This section asks which pressure gives Pd (fcc) a density of 12.239 g/cm³, within 0.020 g/cm³. Each run is an EAM calculation in LAMMPS 22 Jul 2025. The calculations are limited to a fixed set of settings, namely 0, 2, 4, 6 and 8 GPa.

Our first run is at 0 GPa and gives 12.008 g/cm³. It is well established that pressure raises the density. With the current value too low, the sensible next choice is 2 GPa, and it yields 12.129 g/cm³.

A straight line through the last two runs reaches the target at about 3.8 GPa. The nearest available setting is 4 GPa, which gives 12.244 g/cm³. The result falls within the tolerance, which completes the search in three runs.

The table below lists all of these runs in the order in which they were made.

```
pressure (GPa)  density (g/cm³)
0                        12.008
2                        12.129
4                        12.244
```